# Screening crystals that contain oxygen by density

Here we search 10 crystals that contain oxygen for a density of 5.3 g/cm³, to within 0.2 g/cm³. Each candidate is calculated in turn with RPBE, using VASP. Already known for all candidates is the mean atomic mass, listed below.

```json
[
  {"candidate": "SiO2", "structure": "P6_422", "mean atomic mass (u)": 20.0},
  {"candidate": "Al2O3", "structure": "R-3c", "mean atomic mass (u)": 20.4},
  {"candidate": "BaTiO3", "structure": "cubic perovskite", "mean atomic mass (u)": 46.6},
  {"candidate": "TiO", "structure": "P4/mmm", "mean atomic mass (u)": 31.9},
  {"candidate": "SiO2", "structure": "P6_322", "mean atomic mass (u)": 20.0},
  {"candidate": "KTaO3", "structure": "cubic perovskite", "mean atomic mass (u)": 53.6},
  {"candidate": "BaTiO3", "structure": "P4mm", "mean atomic mass (u)": 46.6},
  {"candidate": "PbO2", "structure": "rutile", "mean atomic mass (u)": 79.7},
  {"candidate": "SiO2", "structure": "rutile", "mean atomic mass (u)": 20.0},
  {"candidate": "SrVO3", "structure": "cubic perovskite", "mean atomic mass (u)": 37.3}
]
```

Earlier results for crystals that contain oxygen show that those with a higher mean atomic mass mostly have a higher density, which helps guide the choice.

Candidate one is SiO2 (rutile), and it gives 4.1 g/cm³. Below target. Next is TiO, chosen for its higher mean atomic mass (31.9 u), and it gives 3.0 g/cm³. The value for TiO drifted away from the target despite its mean atomic mass. So mean atomic mass is not all that matters, and the search carries on. Since the value falls short, we turn to BaTiO3 (cubic perovskite), with a higher mean atomic mass of 46.6 u. The result is 5.8 g/cm³. That is too high, so a crystal with a lower mean atomic mass is next: SrVO3, whose mean atomic mass is 37.3 u. It gives 5.2 g/cm³. This crystal meets the target, so the search is done.